The biaxial strain in the (010) plane that gives Zn3CdTe2S2 (Cmm2) a chosen mean nearest-neighbour distance

For Zn3CdTe2S2 (Cmm2), the aim is to locate the biaxial strain in the (010) plane at which the mean nearest-neighbour distance equals 2.454 Å within 0.002 Å. The runs below were done with r2SCAN in VASP. For this question the available runs cover -2, -1, 0, +1 and +2 % only.

The opening run is made at 0 % and comes out at 2.470 Å. Given that stretching a crystal usually moves its atoms apart, a result that is too high calls for a move toward −2 %. The run there gives 2.455 Å. This result lies within the tolerance, and the search ends.